Which of 13 crystals that contain gallium has a maximum zone-centre phonon frequency without LO shift of 603.78 cm⁻¹, within 20.00 cm⁻¹? The maximum zone-centre phonon frequency without LO shift is calculated for one candidate at a time with PBE in VASP.

From earlier calculations, the volume per atom of every candidate is already known:

```
candidate              volume per atom (Å³)
GaCuAsCl (I2_12_12_1)                  23.2
ScAlGaN3 (Imm2)                        10.0
GaAgTe2 (I-42d)                        31.6
Al2GaAsN2 (Imm2)                       14.1
AlGaAg2O4 (P-3m1)                      11.9
Mn3GaN (Pm-3m)                         10.7
GaCd3N (Pm-3m)                         20.1
ZnGa4CdO8 (C2/m)                       11.3
AlGa6As5P2 (Cm)                        22.8
LuYGaN3 (Imm2)                         12.8
Ga2In3As3P2 (R3m)                      26.0
GaSbN2 (R3m)                           17.1
GaAs (zinc blende)                     23.8
```

For crystals that contain gallium, earlier results give a useful rule: when the volume per atom is larger, the maximum zone-centre phonon frequency without LO shift is mostly lower. The choice below follows this rule. We start with GaCuAsCl, which gives 290.94 cm⁻¹. The result is below the target. The next choice is a crystal with a smaller volume per atom: Mn3GaN, at 10.7 Å³. It gives 573.34 cm⁻¹. This is too low, so the next candidate should have a smaller volume per atom. We take ScAlGaN3, whose volume per atom is 10.0 Å³. It gives 616.58 cm⁻¹. No further crystals need to be checked, because this result is within the tolerance. This crystal is the one that was looked for.